Among 8 crystals that contain hafnium, I looked for one with a Young's modulus of 283.22 GPa to within 6.00 GPa, running r2SCAN+D3(BJ)-ATM in the unnamed plane-wave code on one candidate after the other.

The volume per atom of each candidate is already known from earlier calculations:

<table>
<tr><th>candidate</th><th>structure</th><th>volume per atom (Å³)</th></tr>
<tr><td>HfSiO4</td><td>Cmmm</td><td>10.095</td></tr>
<tr><td>Hf3TiN4</td><td>Cmmm</td><td>11.074</td></tr>
<tr><td>HfSiGeSnO8</td><td>Imm2</td><td>10.395</td></tr>
<tr><td>ZrHfO4</td><td>Pmmn</td><td>11.126</td></tr>
<tr><td>Ba2ZrHfO6</td><td>P4/mmm</td><td>14.639</td></tr>
<tr><td>SrCaHf2O6</td><td>Cmmm</td><td>13.270</td></tr>
<tr><td>ZrHf3N4</td><td>Cmmm</td><td>11.644</td></tr>
<tr><td>HfO2</td><td>rutile</td><td>12.512</td></tr>
</table>

Among crystals that contain hafnium, a larger volume per atom has mostly gone with a lower Young's modulus in earlier results, so the next candidate is chosen accordingly.

For SrCaHf2O6, the first candidate, the result is 263.31 GPa. Too low. The next candidate is HfO2, whose volume per atom is smaller at 12.512 Å³, and it gives 281.76 GPa. That result is within the tolerance of the target, so this is the crystal the search was after.